## Selection of a crystal by basal-plane phonon-limited resistivity at 300 K from crystals of space group P-3m1

The aim was to find which of 11 crystals of space group P-3m1 had a basal-plane phonon-limited resistivity at 300 K of 76.28 μΩ cm, within 3.00 μΩ cm. The basal-plane phonon-limited resistivity at 300 K was calculated with PBEsol in the unnamed plane-wave code, one candidate at a time. The following table gives the Drude plasma energy of the candidates, as found in earlier calculations.

| candidate | Drude plasma energy (eV) |
|---|---|
| Ti2Mo | 4.84 |
| TiTaN2 | 4.98 |
| Ga3Pt2 | 5.18 |
| Zr2VC3 | 3.71 |
| In2CuAg | 8.38 |
| La3Sb2S | 2.83 |
| Hf2TiC3 | 3.58 |
| Al3Ag | 9.21 |
| AlCo2Ge2 | 4.05 |
| Hf2PC | 3.67 |
| AlAg | 6.68 |

The choice of candidates followed earlier results for crystals of space group P-3m1, in which a higher Drude plasma energy mostly came with a lower basal-plane phonon-limited resistivity at 300 K. Calculation began with Ti2Mo, whose basal-plane phonon-limited resistivity at 300 K came out at 60.48 μΩ cm. Since the value was below the target, the search moved to a lower Drude plasma energy with Zr2VC3, at 3.71 eV, which gave 74.97 μΩ cm. The result matched the target of 76.28 μΩ cm within the tolerance, so this crystal was the one sought.